**A hunt through crystals that contain oxygen for a given band gap**

This search runs through 11 crystals that contain oxygen, one RPBE calculation in GPAW at a time, until a band gap of 4.3 eV, within 0.1 eV, turns up. A prior relaxation with PBE fixes the crystal structures used here. The following table gives the known mean atomic mass of each candidate.

```
candidate,structure,mean atomic mass (u)
TiSi3O8,P3,22
Li8WSnO8,P-1,27
RbHf2AlS5O,Amm2,65
IrO2,rutile,75
Ba2TiSnO6,Fm-3m,54
ZrTi3O8,P3m1,30
LaAgO2,P-6m2,70
ZnAl4CdO8,C2/m,30
CaMgWMoO8,I-4,39
SrZr2PbO6,Amm2,57
BaSrTiSnO6,Pmm2,49
```

For crystals that contain oxygen, earlier results link the two properties in opposite directions: where the mean atomic mass is higher, the band gap is mostly smaller. That pattern steers the search.

1. For Ba2TiSnO6, the first candidate, the calculation returns 2.7 eV.
2. Since the value lies below the target, we choose ZrTi3O8 for its lower mean atomic mass, 30 u. Its result is 3.4 eV.
3. That is too low, so we pick a crystal with a lower mean atomic mass: TiSi3O8, with 22 u. It gives 4.3 eV.

This is the crystal the search is after, found after three runs.